**Finding the pressure that gives BN (P6_3/mmc) its target band gap**

This memo tracks a search: for BN (P6_3/mmc), what pressure brings the band gap to 4.74 eV within 0.01 eV? Each run uses HSE06@PBE in GPAW. The crystal structures had been relaxed beforehand with rev-vdW-DF2. For this study, runs are limited to 0, 0.5, 1 and 2 GPa, with nothing in between.

At 0 GPa, the first result is 4.77 eV.
Run one was already at the end of the range, and the value was too high. That leaves one direction to go, so the next run used 1 GPa. Result: 4.63 eV.
Between 0 GPa and 1 GPa is where the target must be, so 0.5 GPa is next. That run gives 4.70 eV.
This one does not converge on a setting. The target, 4.74 eV, lies between what 0 GPa and 0.5 GPa give, and both are outside the tolerance. 0 GPa comes closest with 4.77 eV. Linear interpolation suggests about 0.21 GPa would hit it.